Which of 13 crystals that contain germanium has a volume per atom of 13.425 Å³, within 0.500 Å³? To find out, we run SevenNet-l3i5 calculations in SevenNet, one candidate per run.

The table gives the mean atomic mass for all the candidates, known beforehand.

```
candidate,mean atomic mass (u)
MnCr2CoGe2 (P3m1),60.52
Cs2GeSnI6 (P4/m),121.86
Ge3C (P2/m),57.48
InGeSbS4 (I-4m2),62.49
Ge5Pb (P2_1),95.06
SiGe3C2 (P6_3/mmc),45.00
Si5Ge11 (Pm),58.71
Pt2SiGe (Pmma),122.72
Zn2Ge2As3P (C2),66.47
Ge9Sn2C (Cm),75.26
Co3Ge2 (P-6m2),64.41
BaAg2GeS4 (I-42m),69.24
SiGe15 (P3m1),69.85
```

Going by earlier results for crystals that contain germanium, those whose mean atomic mass is higher mostly have a volume per atom that is larger. That steers the next pick. The search opens with BaAg2GeS4, with a volume per atom of 24.518 Å³. The result exceeds the target, and the search turns to a lower mean atomic mass. The choice is SiGe3C2, at 45.00 u, which yields 13.228 Å³. That matches 13.425 Å³, so the search ends here after two runs.